Screening films that contain indium by electron affinity

The aim is to find, among 13 films that contain indium, one with an electron affinity of 3.831 eV, within 0.090 eV. Candidates are calculated one by one with PBEsol in VASP 6.6.1.

The table lists the band gap for each candidate, taken from earlier calculations.

| candidate | crystal structure | film | band gap (eV) |
|---|---|---|---|
| ScInN2(010) | Pna2_1 | 3.5 Å | 1.784 |
| AlGa2In2As5(010) | Cm | 8.2 Å | 1.092 |
| AlIn2N3(010) | Imm2 | 5.1 Å | 0.242 |
| InHO2(100) | Pmn2_1 | 9.9 Å | 1.656 |
| Al2InAs3(100) | I-4m2 | 6.2 Å | 0.166 |
| Al2InAs2P(100) | I-4m2 | 8.1 Å | 0.928 |
| CaAlInO4(11-20) | R3m | 6.8 Å | 2.125 |
| Al2In3P5(100) | I-4m2 | 4.0 Å | 1.601 |
| CsInO2(11-20) | P6_3/mmc | 8.5 Å | 1.611 |
| GaInTe5(100) | I-4 | 7.9 Å | 1.178 |
| In5Sb2As3(11-20) | R3m | 4.4 Å | 1.299 |
| Al3In2SbAs4(11-20) | R3m | 6.3 Å | 0.314 |
| AlInBSb3(010) | Cm | 4.2 Å | 1.097 |

Earlier results for films that contain indium show that a larger band gap mostly goes with a smaller electron affinity. This guides the choice.

The search starts with CaAlInO4(11-20), which gives 3.080 eV. Below the target. Next is Al2In3P5(100), whose band gap is smaller at 1.601 eV, giving 3.840 eV. Al2In3P5(100) meets the target with 3.840 eV, after two runs.